### Fermi velocity of crystals that contain cadmium: locating a target value

Problem: which of 12 crystals that contain cadmium has a Fermi velocity of 12.7 ×10⁵ m/s, within 0.4 ×10⁵ m/s? The Fermi velocity is calculated with LDA in SIESTA, one candidate at a time.

For each candidate, the mean nearest-neighbour distance is already available from previous calculations:

| candidate | structure | mean nearest-neighbour distance (Å) |
|---|---|---|
| CdGeN2 | R-3m | 1.867 |
| Li2CdSi | Heusler | 2.673 |
| CdGeSe | P3m1 | 2.763 |
| CdAgSb | half-Heusler | 2.801 |
| AlCd | Fd-3m | 2.909 |
| LiCd | Fd-3m | 2.801 |
| In2Cd | antifluorite | 2.920 |
| Cd2NF | R-3m | 2.346 |
| CrCdS2 | R3m | 2.366 |
| Mg2CdAg | Heusler | 2.867 |
| CrCdTe2 | R3m | 2.680 |
| CdAu | CsCl type | 2.849 |

Within crystals that contain cadmium, earlier results show that candidates with a larger mean nearest-neighbour distance mostly have a higher Fermi velocity. The next candidate is chosen accordingly. For Cd2NF, the first candidate, the calculated Fermi velocity is 2.5 ×10⁵ m/s. Too low. Next is a crystal with a larger mean nearest-neighbour distance, namely In2Cd (2.920 Å), which gives 13.5 ×10⁵ m/s. The linear estimate from the last two results is a mean nearest-neighbour distance of about 2.878 Å. The closest remaining candidate is Mg2CdAg, at 2.867 Å, which gives 13.0 ×10⁵ m/s. The result is within the tolerance, so this is the crystal that was looked for.